Search among crystals of space group P-6m2 for a given maximum zone-centre phonon frequency without LO shift

Which of 12 crystals of space group P-6m2 has a maximum zone-centre phonon frequency without LO shift of 307 cm⁻¹, within 20 cm⁻¹? The maximum zone-centre phonon frequency without LO shift is calculated for one candidate at a time with PBEsol in the unnamed code.

For each candidate, the bulk modulus has already been calculated. The values are as follows.

```json
[
  {"candidate": "NbRuMoC", "bulk modulus (GPa)": 277.36},
  {"candidate": "NbAlMoC", "bulk modulus (GPa)": 193.96},
  {"candidate": "W2P3", "bulk modulus (GPa)": 193.07},
  {"candidate": "NbAlC2", "bulk modulus (GPa)": 229.61},
  {"candidate": "Zn3Pt", "bulk modulus (GPa)": 128.36},
  {"candidate": "HfTiN2", "bulk modulus (GPa)": 279.27},
  {"candidate": "W2MoN3", "bulk modulus (GPa)": 385.31},
  {"candidate": "Ti2BrN", "bulk modulus (GPa)": 147.09},
  {"candidate": "HfAlC2", "bulk modulus (GPa)": 167.55},
  {"candidate": "TaNbCN", "bulk modulus (GPa)": 320.19},
  {"candidate": "ZrMo3N4", "bulk modulus (GPa)": 338.10},
  {"candidate": "Ag2AuSn", "bulk modulus (GPa)": 99.54}
]
```

Within crystals of space group P-6m2, earlier work shows that a higher maximum zone-centre phonon frequency without LO shift is mostly found together with a higher bulk modulus, and candidates are chosen accordingly.

The first candidate is HfAlC2, with a maximum zone-centre phonon frequency without LO shift of 659 cm⁻¹.

With the result above the target, Ag2AuSn follows, having a bulk modulus of 99.54 GPa, which is lower. Its result is 158 cm⁻¹.

Drawing a straight line through the two latest results gives a bulk modulus of roughly 119.77 GPa. Zn3Pt, with 128.36 GPa, is nearest among those remaining and returns 223 cm⁻¹.

A linear estimate from the last two results places the target near a bulk modulus of 165.60 GPa. The closest remaining candidate is Ti2BrN, at 147.09 GPa, which yields 442 cm⁻¹.

Outcome: no match found. The results gathered, taken together with the rule that steered the search, place the bulk modulus of the wanted crystal between 128.36 GPa and 147.09 GPa. No remaining candidate has a bulk modulus in that interval. Closest result: Zn3Pt, with 223 cm⁻¹.